We determine, through calculations with PBEsol in GPAW, the strain along [100] under uniaxial stress at which the band gap of Al2SbAs (P-4m2) equals 0.537 eV within 0.010 eV. Runs were possible at -3, -2, -1 and 0 % and at no other settings, which limits the question to these points.

We begin at 0 %, which yields 0.654 eV.

With the first run at a limit of the range and its value too high, the search could move in one direction only. It turned next to −1 %, and the result was 0.604 eV.

A linear estimate from the last two runs points to about −2.3 %, so we run at −2 %, the closest available setting, and obtain 0.539 eV.

The value is therefore acceptable, and the search concludes after three runs in total.